Among 9 crystals of space group Fmmm, which has a longitudinal speed of sound of 5.0 km/s? We accept a deviation of 0.1 km/s. The longitudinal speed of sound comes from PET-OMat-S calculations in UPET 0.3.1, one candidate at a time. We already know the volumes per atom from earlier calculations. They are:

| candidate | volume per atom (Å³) |
|---|---|
| WMo6 | 15.85 |
| Ta2WMo2 | 16.78 |
| TaW4 | 16.51 |
| Ti3TaMn4 | 13.55 |
| Fe2Pd | 13.22 |
| MnFe3Co2Ni2 | 11.63 |
| Mn7FeNi8 | 12.27 |
| Fe3Ni2 | 11.31 |
| CoNiB | 8.65 |

A guide for crystals of space group Fmmm: when the volume per atom is larger, the longitudinal speed of sound is mostly lower. Earlier results show this.

The first candidate is Fe2Pd. Its longitudinal speed of sound comes out as 4.4 km/s. This lies below the target. We move to a smaller volume per atom and pick Fe3Ni2 (11.31 Å³). It gives 5.4 km/s. A linear estimate from the last two points gives a volume per atom of about 12.07 Å³. Of those left, Mn7FeNi8 comes nearest, with 12.27 Å³. It gives 5.3 km/s. The search stopped after three runs without a match. The guiding rule and the results place the wanted volume per atom between 12.27 Å³ and 13.22 Å³. No untried crystal lies in this interval. The closest value, 5.3 km/s, belonged to Mn7FeNi8.